### Worked example: the biaxial strain in the (010) plane at which TiSiN2O (Cc) reaches a given band gap

For TiSiN2O (Cc) we seek the biaxial strain in the (010) plane that brings its band gap to 2.348 eV, allowing a tolerance of 0.010 eV. The calculations are run with PBEsol in GPAW. Runs are available at -1.2, 0, +1.2 and +2.4 % only, so the answer must be sought among these settings.

The opening run is made at 0 %, and it returns 2.507 eV. We are above the target, but with only one point we cannot say which way to move. A run at +2.4 % gives 2.349 eV. This lies within the tolerance, so we are finished after two runs.